**Finding the biaxial strain in the (010) plane that gives AlPO4 (P2_1) the wanted volume per atom**

For AlPO4 (P2_1), we search for the biaxial strain in the (010) plane that gives a volume per atom of 17.04 Å³, within 0.10 Å³. Each run uses MACE-MPA-0 in MACE. We pick the answer from -3, -1.5, 0, +1.5 and +3 %, because those are the only settings we can run.

We start at 0 % and get 16.37 Å³.

So far the result is too low. We know that stretching a crystal usually gives it more volume, so the next run uses +3 % and gives 17.37 Å³.

A straight line through the last two points meets the target at roughly +2.0 %. At +1.5 %, the nearest setting, we get 16.83 Å³.

Our runs at +1.5 % and +3 % enclose 17.04 Å³, but both miss it by more than the tolerance, and no setting lies between them. We therefore report +1.5 % as the closest, with 16.83 Å³. A linear estimate places 17.04 Å³ at about +2.1 %.